**Matching a set electron affinity within films that contain oxygen**

Among 13 films that contain oxygen, one with an electron affinity within 0.10 eV of 6.49 eV is sought. Calculations with PBEsol+D3(BJ) in SIESTA are run for one candidate at a time. The geometries come from an earlier relaxation with PBEsol. Earlier calculations give the band gap for every candidate, as listed here.

| candidate | crystal structure | film | band gap (eV) |
|---|---|---|---|
| SiO2(110) | C222_1 | 4.4 Å | 5.66 |
| Ga2O3(100) | C2/m | 6.0 Å | 2.17 |
| SnO2(100) | I4/m | 5.3 Å | 0.27 |
| NaAgO2(100) | C2/m | 11.2 Å | 0.55 |
| ZnSnO3(0001) | R-3 | 4.7 Å | 2.78 |
| Si2N2O(010) | Cmc2_1 | 8.3 Å | 3.01 |
| SiGeO4(010) | Cmmm | 12.3 Å | 2.26 |
| GeO2(110) | rutile | 15.7 Å | 1.29 |
| Mg3ZnO4(010) | C2/m | 7.5 Å | 1.42 |
| AlGaO3(11-20) | R3c | 9.8 Å | 2.22 |
| Sb2O3(001) | Pccn | 5.4 Å | 0.42 |
| InGaZnO4(11-20) | R3m | 8.3 Å | 1.49 |
| Al2O3(100) | C2/m | 17.3 Å | 4.22 |

Earlier results for films that contain oxygen show that those with a larger band gap mostly have a smaller electron affinity. This guides the choice of candidates.

First in line is SiO2(110), with an electron affinity of 2.76 eV.

The result falls short of the target. Moving to a smaller band gap, the next candidate is GeO2(110) (1.29 eV), which gives 6.47 eV.

That makes it the crystal sought, and the search stops after two runs.